We want the biaxial strain in the (001) plane at which Al3AsN2 (I-4m2) has a strain normal to the plane of -1.062 %, within 0.200 %. To find it, runs are made with PET-OMAD-S in UPET. The choice of settings is limited to -1.5, -0.75, +0.75 and +1.5 %, and no further values can be calculated.

A first calculation at +1.5 % yields -2.036 %.

As things stand the result is too low. We know that a crystal that is stretched in a plane usually gets thinner across it, and this points towards +0.75 %. That setting gives -0.975 %. The result falls within the tolerance, so no further runs are needed. In all, two runs were made.